Adjusting the pressure to obtain a chosen density for BaSrTi2O6 (P4/mmm)

This part of the report searches for the pressure that gives BaSrTi2O6 (P4/mmm) a density of 5.45 g/cm³, within 0.01 g/cm³, based on calculations with SevenNet-l3i5 in SevenNet. Only the settings 0, 1.5, 3 and 6 GPa were available for the runs.

Starting at 1.5 GPa, the calculation returns 5.50 g/cm³. It is known that pressure raises the density. As the current value was too high, this pointed towards 0 GPa, and that run returned 5.45 g/cm³. As this falls within the allowed deviation from 5.45 g/cm³, the search stopped here, having taken two runs in total.